The task is to find, among 10 crystals that contain germanium, one whose band gap equals 0.68 eV within 0.06 eV. Each candidate is calculated in turn with Quantum ESPRESSO at the PBE level. Earlier calculations have given the mean nearest-neighbour distance for every candidate. These values are collected below.

```
candidate  structure  mean nearest-neighbour distance (Å)
TiGe3O8         Immm                                1.910
ZrHfGeO6        P3m1                                2.120
PdPtSiGe      Pmn2_1                                2.491
Si2Ge3Sn        P3m1                                2.458
Hf4Co7Ge6      Im-3m                                2.510
Ge2SnN4          R3m                                2.003
Si6GeC7        I-4m2                                1.904
SiGe2SnS5         Cm                                2.356
CaBe2Ge2      P4/nmm                                2.495
SiGe3          P-4m2                                2.446
```

Earlier results for crystals that contain germanium show that a larger mean nearest-neighbour distance mostly goes with a smaller band gap. This is used to guide the choice of candidates.

A first calculation is made for Si2Ge3Sn, giving 0.00 eV. Since the result is too low, a smaller mean nearest-neighbour distance is required. The candidate ZrHfGeO6 (2.120 Å) gives 2.05 eV. By a straight line through the last two points, the target lies near a mean nearest-neighbour distance of 2.346 Å. SiGe2SnS5, with 2.356 Å, comes closest and gives 0.64 eV. The target, 0.68 eV, is met by this crystal, which is therefore the one sought.